# A search among films that contain bismuth for a prescribed ionisation energy

Sequential PBE calculations in GPAW are used to identify, among 16 films that contain bismuth, a crystal with an ionisation energy of 4.72 eV within 0.06 eV. Crystal structures were relaxed beforehand with PBEsol.

Earlier calculations give the band gap of each candidate:

| candidate | crystal structure | film | band gap (eV) |
|---|---|---|---|
| Bi3SbTe3Se3(010) | Cm | 4.2 Å | 1.333 |
| Bi2SeO2(101) | I4/mmm | 11.1 Å | 1.353 |
| BiSbSe3(010) | Cc | 7.5 Å | 1.015 |
| Na3Bi(0001) | P6_3/mmc | 4.8 Å | 0.196 |
| NaBiS2(11-20) | – | 8 Å, Bi at the surface | 1.810 |
| AlGaBi2(11-20) | P3m1 | 11.2 Å | 0.456 |
| CdBiBrO2(010) | P2_1/m | 6.3 Å | 2.925 |
| Bi3SbTe3S3(010) | Cm | 4.2 Å | 1.702 |
| NaBiSe2(11-20) | R3m | 4.9 Å | 1.455 |
| Bi2Sb2Te3S3(010) | Cm | 4.1 Å | 1.466 |
| BiSI(010) | Pnma | 8.3 Å | 1.915 |
| In5Bi2Sb3(110) | – | 12 Å, Bi at the surface | 0.506 |
| Bi3SbTe4Se2(010) | Cm | 4.3 Å | 1.155 |
| BiSb3(11-20) | R3m | 6.6 Å | 0.243 |
| Mg5Si5Bi2As8(11-20) | – | 10 Å, Bi at the surface | 0.261 |
| AgBiS2(11-20) | R-3m | 8.3 Å | 1.724 |

Earlier results for films that contain bismuth show that a larger band gap mostly accompanies a higher ionisation energy. This trend guides the choice of candidates.

The first calculation, for Bi2SeO2(101), yields 4.34 eV. The last value lies below the target. Moving to a larger band gap, Bi3SbTe3S3(010) (1.702 eV) is calculated, and 4.82 eV is obtained. The next candidate, Bi2Sb2Te3S3(010), has a smaller band gap of 1.466 eV, chosen because the last result was too high. Its result is 4.70 eV. With this result, the crystal matching the target of 4.72 eV is found.